This report covers a search for the strain along [010] under uniaxial stress that gives MnCoF4 (Cmm2) a volume per atom of 12.802 Å³ within 0.010 Å³, based on PBE calculations in VASP. The search is confined to -1.6, -0.8, 0, +0.8 and +1.6 %, since runs are possible at these settings only.

The initial calculation is made at 0 % and returns 12.744 Å³.
The result so far is too low, and stretching a crystal usually gives it more volume. On that basis the search continues with +0.8 %, which returns 12.807 Å³.
The search ends here, since the result is close enough to the target. Total: two runs.